Which of the crystals that contain caesium has the required band gap

We seek, among 14 crystals that contain caesium, a crystal whose band gap is 5.46 eV to within 0.20 eV. Each candidate is calculated in turn using HSE06@PBE in GPAW. These calculations start from structures relaxed with PBEsol.

The mean atomic mass is already known for each candidate:

```
candidate             mean atomic mass (u)
CsKSn2Br6 (P4/mmm)                      89
CsRbSe3 (Cmc2_1)                        91
CsInS2 (I-42d)                          78
CsO (P-62m)                             74
CsKCd2Cl6 (Fm-3m)                       61
CsGeBr3 (R3m)                           89
CsBiF6 (R-3)                            57
Cs3NaIBrCl2 (P4/mmm)                    87
CsRbSCl6 (P4_2/mmc)                     51
Cs4Si2AsP3 (Cm)                         76
Cs3RbO2 (Pn-3m)                         86
CsN3 (P4/mmm)                           44
Cs2BrClO6 (Cm)                          48
CsKSn2I6 (P4/mmm)                      117
```

Among crystals that contain caesium, a higher mean atomic mass mostly goes with a smaller band gap, according to earlier results. The search uses this rule. For CsKSn2I6, the first candidate, the calculation gives 0.60 eV. The result is below target, so a lower mean atomic mass is called for. CsBiF6 has 57 u and comes out at 5.41 eV. The result meets the target of 5.46 eV, so this is the crystal that was looked for.